Searching crystals of three elements for a target maximum zone-centre phonon frequency without LO shift

This page follows a search among 16 crystals of three elements for a maximum zone-centre phonon frequency without LO shift of 361 cm⁻¹, within 20 cm⁻¹. Each candidate gets its own PET-MAD-S 1.6 calculation in UPET.

Previous calculations supply the volume per atom for all candidates. We list them here.

| candidate | structure | volume per atom (Å³) |
|---|---|---|
| InCuTe2 | I-42d | 30.3 |
| Zr4Hf3N7 | C2/m | 11.9 |
| AlIn5P6 | P-4m2 | 24.8 |
| Pb3SeS2 | P-3m1 | 27.7 |
| TiRuGe | P4/nmm | 16.1 |
| TiPb3F10 | Pmmm | 13.5 |
| Si5Ge2Sn5 | Pmm2 | 26.4 |
| Zn5Cd2S7 | R3m | 21.1 |
| GeSn2N4 | P2_1/m | 15.3 |
| Na6ZnCd2 | C2/m | 28.5 |
| Ta3NbC4 | Cmmm | 11.1 |
| Mg3Hg2Te5 | I-4m2 | 34.4 |
| InAu3Ge4 | P-3m1 | 20.8 |
| BaIBr | half-Heusler | 43.2 |
| ZrW2C3 | P-3m1 | 11.1 |
| SrCd3O4 | Pm-3m | 14.0 |

For crystals of three elements, earlier results link a larger volume per atom to a lower maximum zone-centre phonon frequency without LO shift in most cases, and we pick candidates accordingly.

For Pb3SeS2, the first candidate, we get 224 cm⁻¹. The result is too low. Next comes Zn5Cd2S7, whose volume per atom is smaller at 21.1 Å³, and it yields 354 cm⁻¹. So this crystal is the one we look for, found after two runs.